**Determination of the biaxial strain in the (001) plane that yields a prescribed mean nearest-neighbour distance in Fe2Ni5Pt (Pmmm)**

A sequence of runs with PET-OMat-S in UPET is carried out to identify the biaxial strain in the (001) plane at which the mean nearest-neighbour distance of Fe2Ni5Pt (Pmmm) equals 2.501 Å within 0.002 Å. The settings considered here are restricted to -3, -2, -1 and 0 %.

The first run, at -2 %, yields 2.498 Å.

It is known that stretching a crystal usually moves its atoms apart. With the current value too low, the calculation was therefore repeated at 0 %, which yielded 2.511 Å.

Since the target is bracketed by the runs at -2 % and 0 %, an intermediate setting, -1 %, is chosen. It yields 2.506 Å.

The results for -2 % and -1 % lie on either side of 2.501 Å, and no other settings are available between them. Since both miss the tolerance, the search is concluded without success. The closer result, 2.498 Å, belongs to -2 %, and a linear estimate places the target near -1.6 %.